Finding the biaxial strain in the (001) plane that gives ZrHf3O8 (P-4m2) the wanted minimum direct gap

The goal is a minimum direct gap of 4.567 eV for ZrHf3O8 (P-4m2), within 0.010 eV. We change the biaxial strain in the (001) plane and calculate the minimum direct gap with PBE, using VASP. The available settings are -3, -2, -1 and 0 %. No other values can be used.

At -2 %, the first run gives 4.501 eV.

This falls short of the target. One point is not enough to choose a direction. At 0 % we get 4.359 eV.

A linear estimate from the last two runs gives about -2.9 %. The nearest setting available is -3 %. There we get 4.572 eV.

At -3 % we get 4.572 eV. This meets the target of 4.567 eV. It took three runs.